This section looks for a crystal among 9 crystals that contain cadmium whose formation energy is -0.4906 eV/atom, within 0.0400 eV/atom. Candidates are calculated one after another with PBE in VASP 6.6.1.

Listed below is the mean nearest-neighbour distance of the candidates, as found in earlier calculations.

| candidate | structure | mean nearest-neighbour distance (Å) |
|---|---|---|
| Cd2AsCl | R-3m | 2.8415 |
| Cd6Se5S | P3m1 | 2.6541 |
| Y2CdS4 | I-42d | 2.6307 |
| Mg3Cd | P6_3/mmc | 3.1120 |
| Cd3HgPd3Sn | Pm | 2.7938 |
| GaInCdSe4 | I-4 | 2.5180 |
| Mg2CdCo3O6 | P3m1 | 2.1415 |
| ZnCdGeO4 | Pmma | 1.9766 |
| ZnCd2S3 | Cmc2_1 | 2.4295 |

Earlier results for crystals that contain cadmium show that those with a larger mean nearest-neighbour distance mostly have a higher formation energy. This guides the choice of candidates. For Mg2CdCo3O6, the first candidate, the result is -1.3291 eV/atom. With the result too low, Cd6Se5S follows, having a larger mean nearest-neighbour distance of 2.6541 Å. It gives -0.6192 eV/atom. The last two results, joined by a straight line, point to a mean nearest-neighbour distance near 2.7470 Å. Next is Cd3HgPd3Sn, whose mean nearest-neighbour distance of 2.7938 Å is the closest remaining. The result is -0.2484 eV/atom. After three runs, the search ends without a match. Judging from the computed results and the search rule, the mean nearest-neighbour distance of the wanted crystal is expected to lie between 2.6541 Å and 2.7938 Å. No remaining candidate has a mean nearest-neighbour distance in that interval. The closest result was that of Cd6Se5S, with -0.6192 eV/atom.